We search 12 crystals of space group Pm for a mean nearest-neighbour distance of 2.29 Å, with a tolerance of 0.01 Å. Candidates are calculated one by one using PBEsol in VASP. For guidance we use the mean atomic mass, which is known for all candidates:

```
candidate      mean atomic mass (u)
Ni2PdPtSi2Ge2                 77.54
Zr2Ta2Si3Ge                   87.65
NiPdPt2Si4                    83.45
Cu4BiAs3S4                    68.01
TiPt4Si3                     114.06
ZrHfN                         94.57
Cd2SeS                        83.96
NiPtRu2Si4                    71.03
Mg2ZnCdS3O                    42.32
CdCu4HgSi2Se8                 78.45
VNi2Pd3SiGe2                  73.44
Fe3NiAs4                      65.74
```

Within crystals of space group Pm, earlier results show that the mean nearest-neighbour distance is mostly larger when the mean atomic mass is higher. Candidates are chosen with this in mind.

1. The search begins with NiPdPt2Si4, which gives 2.37 Å.
2. Since the value is above the target, the next choice is VNi2Pd3SiGe2, whose mean atomic mass is lower at 73.44 u. The result is 2.39 Å.
3. Against expectation, VNi2Pd3SiGe2 moved the result away from the target. The mean atomic mass alone does not decide, and the search continues. We need a lower value and therefore a lower mean atomic mass. The next candidate, Fe3NiAs4 (65.74 u), yields 2.30 Å.

The result matches the target of 2.29 Å, so this is the crystal sought. The search ends after three runs.